This search goes through 16 crystals that contain strontium to find a band gap of 1.24 eV within 0.10 eV. The calculations use PBEsol in GPAW, one candidate at a time. The formation energy of each candidate is known from earlier calculations. The values are listed below.

```
candidate	structure	formation energy (eV/atom)
SrGa2S4	Cccm	-1.1987
SrNi2O6	P-31m	-1.0639
SrHfFe2O6	R32	-2.1273
Sr4Cu4Se2SOF4	I4mm	-2.0450
BaSrTi2O6	I4mm	-3.2031
SrTaNO2	I4/mcm	-2.4393
SrHfS3	P3m1	-1.6495
BaSrZrSnO6	P4/nmm	-2.8368
Sr2RuSnO6	P4/mbm	-2.0790
SrPdPt	Imma	-0.7207
BaSrNb2O6	P4/mmm	-2.9525
Sr2TiSnO6	Fm-3m	-2.7646
BaSrHfTiO6	P4/mmm	-3.2864
BaSrTiSnO6	P4/mmm	-2.7456
Sr2TiVTe6	P-3m1	-0.8134
Sr2CdWS6	I4/m	-1.0305
```

The choice of candidates is guided by earlier results for crystals that contain strontium. In these, the band gap is mostly smaller when the formation energy is higher. Candidate 1 is Sr2TiVTe6. Its band gap is 0.00 eV. Since the value is too low, SrHfS3 is taken next for its lower formation energy of -1.6495 eV/atom. The result is 1.25 eV. This value is within the tolerance. The search ends with this crystal, after two runs.